## Effective hole mass of Hf2SiGeO8 (P-4m2) as a function of biaxial strain in the (001) plane

The aim is to set the biaxial strain in the (001) plane so that Hf2SiGeO8 (P-4m2) reaches an effective hole mass of 2.88 mₑ, to within 0.02 mₑ. Calculations with PBEsol in VASP are used for this. Runs are only possible at 0, +0.5, +1 and +1.5 %.

We start at +0.5 %. The result is 3.07 mₑ. That is too high. One run cannot show which way to go, so we try a second setting, at +1.5 %. It gives 2.88 mₑ. This is within the tolerance, so the search ends.